### Search over share of Pt replaced by Pd for a chosen mean nearest-neighbour distance of TiPtGe (half-Heusler)

The task is to find the share of Pt replaced by Pd at which TiPtGe (half-Heusler) has a mean nearest-neighbour distance of 2.562 Å, to within 0.001 Å. I use PBEsol in Quantum ESPRESSO for the runs. In this workflow I am limited to the settings 0, 25, 50, 75 and 100 %.

The first run, at 50 %, gives 2.550 Å. That is too low, and one run does not tell me which way to go, so I make a second run at 75 %. It gives 2.548 Å.

The last step went the wrong way, so I run at 25 %, on the other side. It gives 2.552 Å. The last step went the right way but not far enough, so I run further on at 0 %. It gives 2.561 Å. The search is complete after four runs, as the result falls within the tolerance.